**Finding the pressure that gives Pt2Si (I4/mmm) the wanted lattice parameter c**

The question here is which pressure gives Pt2Si (I4/mmm) a lattice parameter c of 5.888 Å, within 0.005 Å, and we settled it with r2SCAN calculations in the unnamed code. The available runs are restricted to 0, 2, 4, 6 and 8 GPa, and intermediate settings were not computed.

We started at 0 GPa, which gives 5.957 Å.

So far the result is too high. Because pressure usually shortens the lattice parameters, the search continued with 2 GPa and obtained 5.932 Å.

The last two runs, joined by a straight line, suggest roughly 5.5 GPa, and the nearest setting we could use, 6 GPa, yields 5.887 Å.

This is within the tolerance, which ends the search after three runs.